### Searching among crystals that contain titanium for a crystal with a set band gap

Among 10 crystals that contain titanium, I look for one whose band gap is 2.987 eV within 0.100 eV. Each candidate gets its own SCAN calculation in GPAW. The crystal structures used here had been relaxed beforehand with PBE. The table below lists the mean atomic mass of each candidate, which is already known.

| candidate | structure | mean atomic mass (u) |
|---|---|---|
| TiO2 | C2/m | 26.62 |
| Sr2ZrTiO6 | Fm-3m | 41.03 |
| TiCo | CsCl type | 53.40 |
| TiCu | R-3m | 55.71 |
| Ti3Nb3Al2C4 | P3m1 | 43.69 |
| PbTiO3 | P4mm | 60.61 |
| BaTiO3 | R3m | 46.64 |
| HfTi3O8 | P-4m2 | 37.51 |
| HfTiN2 | P4/nmm | 63.59 |
| TiW2MoSi8 | P-1 | 61.35 |

The choice follows what earlier results show for crystals that contain titanium, namely that the band gap tends to fall as the mean atomic mass rises. For TiO2, the first candidate, the band gap comes out as 3.174 eV. That is too high, so I take a crystal with a higher mean atomic mass next: Sr2ZrTiO6, whose mean atomic mass is 41.03 u. It gives 2.890 eV. The result lies within the tolerance, so this crystal is the one sought.